Using VASP 6.6.1 with PBEsol, several runs were made to find the strain along [001] under uniaxial stress at which SiGeO4 (P-42_1m) has a mean nearest-neighbour distance of 1.799 Å, allowing a difference of 0.001 Å. No settings other than 0, +0.5, +1 and +1.5 % can be used in the calculations.

A first run is made at +1.5 %, and it gives 1.806 Å. Because stretching a crystal usually moves its atoms apart, and the value at this point is too high, it makes sense to move to +0.5 %. This run gave 1.799 Å. This is within the tolerance of the target, so the search ends here.